Which of these 11 sheets that contain tin has an ionisation energy of 7.01 eV, within 0.04 eV? I calculated the ionisation energy one candidate at a time with r2SCAN in VASP. The crystal structures were relaxed with PBE+D3(BJ) beforehand.

Earlier calculations give the band gap of every candidate, listed below.

```
candidate                            form  band gap (eV)
GeSnS4                           2 layers           1.14
GeSn2Se6                         2 layers           0.61
HfSn2S6                          2 layers           1.28
ZrSnSe3S                     single layer           1.07
TiSn2Se6                     single layer           0.00
SnS2       turned 180°, S over a deeper S           1.77
TiSn2S6                      single layer           0.87
Hf2TiSnS8                    single layer           0.95
ZrSnS4                           3 layers           0.43
SnSe2                            5 layers           0.79
SnO                              4 layers           0.40
```

For sheets that contain tin, previous results show the ionisation energy is mostly higher where the band gap is larger. We use this to pick the next candidate. Candidate 1 is GeSnS4, with an ionisation energy of 6.75 eV. That's too low, so next is a crystal with a larger band gap: HfSn2S6, at 1.28 eV. It gives 6.90 eV. Too low. Going to a larger band gap, I picked SnS2 (1.77 eV), which gives 7.02 eV. So this crystal is the one, and no further candidates need checking.